## Identifying a crystal with a chosen Young's modulus among crystals of the CsCl type

Which of 11 crystals of the CsCl type has a Young's modulus of 143.5 GPa, within 8.0 GPa? We calculate the Young's modulus one candidate at a time with PET-OMat-S in UPET.

For each candidate, the mean nearest-neighbour distance is known from earlier calculations and is listed below.

```
candidate,mean nearest-neighbour distance (Å)
ScAg,2.977
MgSc,3.115
CaHg,3.292
LuRu,2.883
MnMo,2.588
MnW,2.598
LiIn,2.950
LaAl,3.293
AlRu,2.602
AlRh,2.599
ZrZn,2.893
```

Guided by earlier results for crystals of the CsCl type, in which the Young's modulus is mostly lower where the mean nearest-neighbour distance is larger, the search proceeds accordingly. The search begins with MnW. Its calculated Young's modulus is 126.6 GPa. The value is too low. Next comes MnMo, with a smaller mean nearest-neighbour distance of 2.588 Å, giving 142.2 GPa. After two runs, this crystal is identified as the one sought.